The question is this. Which of 16 crystals that contain cobalt has a longitudinal speed of sound of 4.0 km/s, within 0.1 km/s? The longitudinal speed of sound is calculated for one candidate at a time, with PET-OMat-S in UPET 0.3.1.

The table below gives the volume per atom of each candidate, taken from earlier calculations.

| candidate | structure | volume per atom (Å³) |
|---|---|---|
| CoSiGe | half-Heusler | 13.97 |
| AlCo4Mo | F-43m | 11.79 |
| MnCoPdPt5 | Pmm2 | 14.82 |
| Co6NiPd | Pm | 11.50 |
| Fe2CoPd3 | Amm2 | 13.72 |
| Co2Ni2SiGe | P-6m2 | 11.25 |
| InFe2Co4Ge | P4/nmm | 12.56 |
| Co10NiPd | P3m1 | 11.27 |
| ZrCo6Si2Ge4 | P-6m2 | 12.85 |
| CoNiB | Fmmm | 8.65 |
| TiNbCo4 | P4_122 | 12.44 |
| CoSn | CsCl type | 15.70 |
| CoNiPt2 | P3m1 | 13.60 |
| SmCoPF | P4/nmm | 14.52 |
| CoCuSe2 | P3m1 | 20.09 |
| Co5Ni2Pt3 | P3m1 | 12.64 |

For crystals that contain cobalt, earlier results indicate that the volume per atom and the longitudinal speed of sound tend to move in opposite directions. This informs which candidate to try.

1. The first candidate is Co6NiPd. Its longitudinal speed of sound comes out as 5.5 km/s.
2. Too high. We move to a larger volume per atom and select MnCoPdPt5, with 14.82 Å³. There the value is 4.0 km/s.

The result matches the target of 4.0 km/s. This crystal is the one sought.